### Finding the pressure that gives Zn2GaAgO4 (P2/m) a chosen density

Calculations with PBE+D3 in SIESTA 5.4.2 are used to find the pressure at which the density of Zn2GaAgO4 (P2/m) comes to 6.94 g/cm³, within 0.01 g/cm³. Only the settings 0, 2, 4 and 6 GPa are available for runs.

At 0 GPa, the first run yields 6.75 g/cm³. Here the value is too low, and pressure raises the density. This points to 2 GPa as the next setting, which yields 6.84 g/cm³. The last two results, joined by a straight line, reach the target at about 4.2 GPa. A run at 4 GPa, the nearest setting, gives 6.93 g/cm³. The target, 6.94 g/cm³, is reached within the tolerance, so the search ends.